The task is to find which of 11 films that contain hafnium has a density of states near the Fermi level of 0.59 states/eV per atom, within 0.02 states/eV per atom. We shall calculate the density of states near the Fermi level with PBEsol in VASP 6.6.1, taking one candidate after another.

Earlier calculations provide the following values of the mean nearest-neighbour distance for the candidates.

| candidate | crystal structure | film | mean nearest-neighbour distance (Å) |
|---|---|---|---|
| HfTiSi4(001) | – | 8 Å, Hf at the surface | 2.565 |
| Hf2TaC3(10-10) | P-3m1 | 5.6 Å | 2.096 |
| Hf3Ga2Ru5(110) | – | 11 Å, Ga at the surface | 2.643 |
| Hf3Be2Sn5(11-20) | – | 8 Å, Be at the surface | 2.796 |
| HfTa4C5(100) | C2/m | 9.1 Å | 2.107 |
| HfTiN2(10-10) | P-3m1 | 7.9 Å | 2.121 |
| Hf3Ta(10-10) | – | 11 Å, Ta at the surface | 2.903 |
| HfRu(110) | CsCl type | 11.3 Å | 2.718 |
| CaHfZnIr(110) | F-43m | 9.4 Å | 2.698 |
| HfWCN(11-20) | P3m1 | 7.4 Å | 2.099 |
| HfTi2CN2(010) | Immm | 6.6 Å | 2.115 |

A helpful pattern from earlier results on films that contain hafnium is that a larger mean nearest-neighbour distance usually comes with a higher density of states near the Fermi level. We follow it when choosing. We start with Hf2TaC3(10-10), whose density of states near the Fermi level comes out as 0.35 states/eV per atom. Too low. Following the rule of thumb, we move to a larger mean nearest-neighbour distance and try HfTiN2(10-10) (2.121 Å), which gives 0.40 states/eV per atom. We are below the target, so we go to HfTiSi4(001), whose mean nearest-neighbour distance is larger at 2.565 Å. This gives 0.54 states/eV per atom. A straight line through the last two results puts the target at a mean nearest-neighbour distance of about 2.724 Å. Of the crystals left, HfRu(110) comes nearest, with 2.718 Å, and it gives 0.60 states/eV per atom. That falls within the tolerance, so the search among the crystals is complete.